We ask which of 10 crystals of space group Imma has a band gap of 3.47 eV, within 0.10 eV. We compute the band gap for one candidate at a time with PBEsol in CP2K. All structures had been relaxed with r2SCAN before these calculations. The mean atomic mass is already known for every candidate, as listed below.

<table>
<tr><th>candidate</th><th>mean atomic mass (u)</th></tr>
<tr><td>La2AsN</td><td>91.7</td></tr>
<tr><td>SrRuO3</td><td>47.3</td></tr>
<tr><td>Si2GeN4</td><td>26.4</td></tr>
<tr><td>LaAlO3</td><td>42.8</td></tr>
<tr><td>AlBiO3</td><td>56.8</td></tr>
<tr><td>BaTi2SnO7</td><td>42.2</td></tr>
<tr><td>LiWBiO6</td><td>55.1</td></tr>
<tr><td>ScAlO3</td><td>24.0</td></tr>
<tr><td>BaZrTi2O7</td><td>39.7</td></tr>
<tr><td>YAlO3</td><td>32.8</td></tr>
</table>

Previous results on crystals of space group Imma indicate that the band gap is mostly smaller where the mean atomic mass is higher. The search relies on this trend. Our first candidate, LiWBiO6, yields 1.44 eV. This falls short of the target. The next candidate has a lower mean atomic mass. We choose Si2GeN4, with 26.4 u, which yields 1.84 eV. Since the value is below the target, we try ScAlO3, with a lower mean atomic mass of 24.0 u. This gives 3.45 eV. It matches 3.47 eV within the tolerance. The search ends after three runs.